We seek the pressure at which MgZnW2O8 (P2) has a volume per atom of 11.07 Å³. A deviation of 0.04 Å³ is accepted. The volume per atom is calculated with PBE, using VASP. The choice of setting is limited. A run can be made at 0, 4, 8 and 12 GPa only.

The search starts at 12 GPa, which gives 10.57 Å³. So far the result is too low. It is known that pressure lowers the volume per atom. The search therefore moves to 4 GPa. The value there is 11.06 Å³. This lies within the tolerance of the target, so the search ends.